## ZnCd2HgTe4 (I-4): setting the density through the choice of share of Cd replaced by Mg

The question is at which share of Cd replaced by Mg the density of ZnCd2HgTe4 (I-4) reaches 5.7 g/cm³, within 0.1 g/cm³. I approached it with PBE calculations in VASP. Runs are possible at 0, 25, 50, 75 and 100 % and at no other settings.

At 100 %, the calculation gives 5.1 g/cm³. With the first run at the end of the available range giving a value that is too low, all remaining settings lie on one side of it. Of these, 75 % is tried next and gives 5.3 g/cm³. Linearly, the target would be reached at about 25 %. The nearest setting available is 25 %, and it yields 5.8 g/cm³. That is close enough to the target of 5.7 g/cm³, and the search concludes after three runs.